We look for the share of P replaced by Sb that gives BP (wurtzite) a cohesive energy of 2.9 eV/atom, to within 0.1 eV/atom, using Hartree-Fock in VASP. The structures come from an earlier relaxation with r2SCAN, a different method from the one used here. We can run the calculations only at 0, 16.7, 66.7 and 100 %.

We begin with 0 %, which yields 3.4 eV/atom. Since the first run already uses an extreme setting and its value is too high, the search can only move one way. 16.7 % is next and gives 3.1 eV/atom. The last step goes the right way but not far enough. We move on to 66.7 % and get 2.5 eV/atom. Neither 16.7 % nor 66.7 % gives a result within the tolerance of the target value, although 2.9 eV/atom lies between them and the two settings are neighbours. 16.7 % is closer, at 3.1 eV/atom. Drawing a straight line between the two results, the target falls at about 33 %.